Copper-doped crystals that contain selenium: search by maximum gap near the Fermi level

Which of the 9 copper-doped crystals that contain selenium has a maximum gap near the Fermi level of 0.89 eV, to within 0.06 eV? Calculations with r2SCAN in the unnamed code answer this, taking one candidate at a time.

Known distance to the site's neighbours of the candidates (earlier calculations):

| candidate | crystal structure | defect | mean distance to neighbours (Å) |
|---|---|---|---|
| MgCd2Se3 | Cmc2_1 | Cu-doped, cell of 24 atoms | 2.433 |
| MgZnSe2 | P3m1 | Cu-doped, cell of 36 atoms | 2.450 |
| ZnCdTeSe | Cm | Cu-doped, cell of 24 atoms | 2.534 |
| CdSe | wurtzite | Cu-doped, cell of 36 atoms | 2.436 |
| BeCd3Se2S2 | Cmm2 | Cu-doped, cell of 32 atoms | 2.363 |
| CdAg2GeTe2Se2 | C2 | Cu-doped, cell of 32 atoms | 2.506 |
| Ag2HgSiTe2Se2 | C2 | Cu-doped, cell of 32 atoms | 2.564 |
| ZnCdSeS | P3m1 | Cu-doped, cell of 36 atoms | 2.389 |
| Mg2ZnSe2S | Cmc2_1 | Cu-doped, cell of 48 atoms | 2.370 |

The choice is guided by earlier results for copper-doped crystals that contain selenium, in which a larger distance to the site's neighbours was mostly accompanied by a smaller maximum gap near the Fermi level. Starting with Cu-doped ZnCdSeS, the calculated maximum gap near the Fermi level is 1.13 eV. Too high. Next: Cu-doped MgCd2Se3, with a larger distance to the site's neighbours (2.433 Å). Result: 1.17 eV. The result for Cu-doped MgCd2Se3 does not follow the rule of thumb and moves away from the target. The distance to the site's neighbours alone does not govern the outcome. The search continues. Since the value lies above the target, Cu-doped CdSe is chosen for its larger distance to the site's neighbours of 2.436 Å. It yields 0.87 eV. With this result the crystal matches the target of 0.89 eV within the tolerance, and the search stops.